The aim here is to find the pressure at which the density of Al3Ga3Sb2N4 (P3m1) equals 5.84 g/cm³ to within 0.04 g/cm³. The calculations use LDA as implemented in CP2K. Calculations are available only at 0, 2, 4 and 8 GPa.

The initial run is made at 2 GPa and gives 5.59 g/cm³. It is known that pressure raises the density. Given a result that is too low, the search continued with 8 GPa, which gave 5.92 g/cm³. Because the target lies between the values at 2 GPa and 8 GPa, the search continues at 4 GPa, where the result is 5.70 g/cm³. The search ends without a suitable setting. The target 5.84 g/cm³ lies between the results for the neighbouring settings 4 GPa and 8 GPa, but neither falls within the tolerance. The closest is 8 GPa, with 5.92 g/cm³, and a straight line between the two results reaches the target at about 6.5 GPa.

The table below lists all runs described above in the order in which they were carried out.

```
pressure (GPa)  density (g/cm³)
2                          5.59
8                          5.92
4                          5.70
```